At what biaxial strain in the (0001) plane does the strain normal to the plane of TiAs (P6_3/mmc) come to −1.265 %, within 0.200 %? This is answered by calculations with PBE, carried out in VASP. Within this data set, results can only be looked up at -2, -1, +1 and +2 %.

The search starts at −1 %, where the result is 0.932 %. So far the value is too high. It is known that a crystal that is stretched in a plane usually gets thinner across it. This points to +1 % as the next setting, and the run there gives −0.893 %. The result came closer to the target but did not reach it, so the search continues to +2 %. There the result is −1.746 %. The search ends without a match. Of the available settings, +1 % and +2 % are neighbours, and their results fall on either side of −1.265 %. Neither lies within the tolerance. The nearer one is +1 %, at −0.893 %. Interpolating linearly between them gives about +1.4 % for the target.